### Setting the strain along [11-20] under uniaxial stress for a target density in SiGe3 (P3m1)

For SiGe3 (P3m1), the goal is a density of 4.644 g/cm³, with a tolerance of 0.004 g/cm³. The setting to vary is the strain along [11-20] under uniaxial stress, and each run is a PET-OMAD-S calculation in UPET. The available runs cover 0, +1.2, +2.4 and +3.6 % and nothing in between.

We start at +1.2 % and obtain 4.617 g/cm³. So far the result is too low, and stretching a crystal usually lowers its density. That points the search toward 0 %, where the value becomes 4.645 g/cm³. The value meets the target of 4.644 g/cm³ within the tolerance. The search is complete after two runs. By interpolation between the runs, the setting for exactly 4.644 g/cm³ is roughly +0.04 %.